Determination of the biaxial strain in the (0001) plane at which ZrHfSnS6 (P3m1) attains a target in-plane stress

The question addressed was at which biaxial strain in the (0001) plane the in-plane stress of ZrHfSnS6 (P3m1) attains 2.825 GPa, within 0.300 GPa. It was answered by PBE+D3(BJ) calculations performed with VASP. Only the settings -2, -1, +1 and +2 % can be used for the runs.

At −1 %, a value of −1.688 GPa was obtained in the first run. So far the result is too low. It is known that more stretching needs more tensile stress. Accordingly, +2 % is chosen as the next setting, and 2.998 GPa is obtained. This lies within the tolerance, and the search is ended. An exact value of 2.825 GPa would, by interpolation between the runs, correspond to about +1.89 %.